The search looked for a surface energy of 0.593 J/m², within 0.070 J/m², among 9 films that contain nitrogen. Each candidate was calculated in turn in SIESTA at the AM05 level.

Earlier calculations had given the mean nearest-neighbour distance for each candidate, listed in the table below.

\begin{tabular}{lrrr}
\hline
candidate & crystal structure & film & mean nearest-neighbour distance (Å) \\
\hline
YSc2N3(110) & I4/mmm & 6.9 Å & 2.21 \\
AlN(11-20) & wurtzite & 7.8 Å & 1.85 \\
Na3N(11-20) & P6/mmm & 4.4 Å & 2.38 \\
Ba2N(10-11) & R-3m & 16.8 Å & 2.64 \\
Hf3C2N(001) & I4/mmm & 6.9 Å & 2.23 \\
InN(110) & zinc blende & 5.4 Å & 2.11 \\
SrZnNF(100) & P4/nmm & 5.5 Å & 2.17 \\
TiHgN2(11-20) & P3m1 & 5.1 Å & 1.91 \\
Cd2NF(11-20) & R-3m & 5.2 Å & 2.26 \\
\hline
\end{tabular}

The search was guided by a trend seen earlier for films that contain nitrogen: where the mean nearest-neighbour distance was larger, the surface energy was mostly lower.

1. The first candidate was InN(110), whose surface energy came out as 1.398 J/m².
2. A candidate with a larger mean nearest-neighbour distance was needed because the result was too high. Cd2NF(11-20), with 2.26 Å, gave 1.179 J/m².
3. Too high. The search moved to a larger mean nearest-neighbour distance and chose Na3N(11-20), at 2.38 Å, which gave 0.193 J/m².

The search stopped at this point. Its guiding rule, applied to the results obtained so far, pointed to a mean nearest-neighbour distance between 2.26 Å and 2.38 Å. No untried candidate had a mean nearest-neighbour distance in that interval. The nearest value found was 0.193 J/m², for Na3N(11-20).